We look for the share of Cd replaced by Zn at which K2Cd2O3 (P2_1/c) has a lattice parameter c of 6.491 Å. A result within 0.020 Å of this counts as a match. All runs use MACE-MPA-0 in MACE. Before we look for an answer, keep in mind that calculations can only be run at a fixed set of settings, namely 0, 25, 75 and 100 %.

To start, we run the calculation at 25 %. It gives 6.708 Å. We are too high so far. A single run does not show which way to go, so a second run at 0 % is needed. It gives 6.901 Å.

The last two runs define a straight line, and that line reaches the target near 53 %. The closest setting on offer is 75 %. It gives 6.550 Å. The last step went the right way but not far enough, so the next run is at 100 %, further on. It gives 6.491 Å. Because this is within the tolerance, the search is finished after four runs.